### Which of the crystals that contain manganese has the wanted band gap

Question: which of 12 crystals that contain manganese has a band gap of 1.96 eV, within 0.10 eV? The band gap is calculated with PBEsol+U in SIESTA, one candidate at a time. The crystal structures come from an earlier relaxation with PBEsol.

For every candidate, the mean atomic mass is already known. It is listed below.

```
candidate           mean atomic mass (u)
MnZnCl2F2 (Cmmm)                   38.20
Li2MnF5 (C2/c)                     20.48
CaMnO3 (R-3)                       28.60
MgMnO3 (R-3)                       25.45
LiMnPO4 (Pnma)                     22.41
BaSrMnWO6 (F-43m)                  55.97
MnZnO3 (R-3)                       33.66
Ba2MnHgO4 (P4/mmm)                 74.27
MnNiO3 (R3)                        32.33
MnAl2O4 (spinel)                   24.70
K2MnF4 (I4/mmm)                    29.88
Li2Mn3CoO8 (R3m)                   26.12
```

For crystals that contain manganese, earlier results indicate that the band gap is mostly smaller where the mean atomic mass is higher. The search uses this to decide which candidate to try.

Run 1 is BaSrMnWO6. Its band gap comes out as 1.04 eV. The result is below the target. MnZnCl2F2 has a lower mean atomic mass (38.20 u) and is tried next. It gives 1.90 eV. This is the crystal searched for. The search ends.